The target is a density of 12.24 g/cm³ for Ag2AuBi2 (Cmce), with a tolerance of 0.02 g/cm³. We vary the biaxial strain in the (100) plane and compute each setting with PBEsol in VASP 6.6.1. The setup permits runs at -2.4, -1.2, 0, +1.2 and +2.4 %. No intermediate or further settings enter the calculation.

The first run, at +2.4 %, gives 12.08 g/cm³. So far the value is too low. We know that stretching a crystal usually lowers its density. The next run therefore uses 0 % and returns 12.25 g/cm³. This is close enough to the target of 12.24 g/cm³, and the protocol ends after two runs. Between the runs, linear interpolation puts the exact value of 12.24 g/cm³ near +0.14 %.